The volume per atom of Cu (fcc) should come to 11.349 Å³ (tolerance 0.004 Å³). The strain along [110] under uniaxial stress is varied, and each setting is calculated with PBEsol in the unnamed plane-wave code. Runs can be done only at -0.8, 0, +0.8 and +1.6 %.

The first setting tried is -0.8 %, which gives 11.268 Å³. Current value too low. As stretching a crystal usually gives it more volume, 0 % is the setting to try now. It gives 11.301 Å³. The last two runs, joined by a straight line, put the target near +1.16 %. Next is +0.8 %, the nearest available, with 11.330 Å³. Straight-line estimate: +1.32 %. The run at +1.6 %, nearest to it, yields 11.351 Å³. This meets the target of 11.349 Å³. Search ends.